# Tuning the volume per atom of TaNbIn2O8 (P2) by biaxial strain in the (010) plane

At which biaxial strain in the (010) plane does the volume per atom of TaNbIn2O8 (P2) come to 11.96 Å³, within 0.02 Å³? Calculations with PBEsol, run in the unnamed plane-wave code, are used to settle this. Runs are possible only at the following settings: -1.5, -0.75, 0, +0.75 and +1.5 %.

Starting at 0 %, the workflow obtains 12.06 Å³. The latest result is too high. The next setting is taken from the side indicated by the fact that stretching a crystal usually gives it more volume, so the search proceeds to −0.75 %, where the value is 11.97 Å³. With this, the target of 11.96 Å³ is met within the tolerance, and no further runs are needed.